To find which of 8 crystals that contain germanium reaches a maximum atomic spin moment of 4.71 μB (within 0.10 μB), I calculated candidates one after the other using PBE+U in VASP 6.6.1.

From calculations done before, the volume per atom of each candidate is as follows:

| candidate | structure | volume per atom (Å³) |
|---|---|---|
| TlFeGeO4 | P2_13 | 19.40 |
| EuMn2Fe2Ge2 | Pmn2_1 | 15.80 |
| Li2MnGeO5 | P4/nmm | 10.76 |
| NiCuGe2O6 | C2/c | 12.34 |
| Eu2Al2GeS7 | P-42_1m | 25.04 |
| EuPdRhGe2 | P4/nmm | 19.42 |
| Li2FeGe2O6 | Fdd2 | 12.91 |
| Mn2ZnGe2O7 | P-42_1m | 13.34 |

To choose, I relied on what earlier results show for crystals that contain germanium: where the volume per atom is larger, the maximum atomic spin moment is mostly larger too.

Li2FeGe2O6 came first and gave 3.72 μB. To bring the value up, I chose EuMn2Fe2Ge2, with a larger volume per atom of 15.80 Å³, and it gave 6.68 μB. The last two results, joined by a straight line, point to a volume per atom of about 13.88 Å³. Among those left, Mn2ZnGe2O7 is closest with 13.34 Å³. Its result was 4.66 μB. Since this is within the tolerance, this crystal is the answer, found after three runs.